## Finding the biaxial strain in the (001) plane at which Ta3CrMo2N6 (C2/m) reaches a target density

The aim of this part is to find the biaxial strain in the (001) plane at which the density of Ta3CrMo2N6 (C2/m) reaches 12.21 g/cm³, to within 0.02 g/cm³, using PBE calculations in CP2K. Only the settings -2.25, -1.5, -0.75 and 0 % were available for the runs.

A first run was made at 0 % and gave 11.80 g/cm³.

Physics gives a clear hint here: stretching a crystal usually lowers its density. With the value too low, the next setting to try was -1.5 %, and it produced 12.08 g/cm³.

Drawing a straight line through the last two results, the target would be reached at about -2.20 %. The closest setting available is -2.25 %, and it gives 12.22 g/cm³.

Since this result lies within the tolerance, the search was complete after three runs.

The table below lists all of the runs described above, in the order in which they were carried out.

| strain (%) | density (g/cm³) |
|---|---|
| 0 | 11.80 |
| -1.5 | 12.08 |
| -2.25 | 12.22 |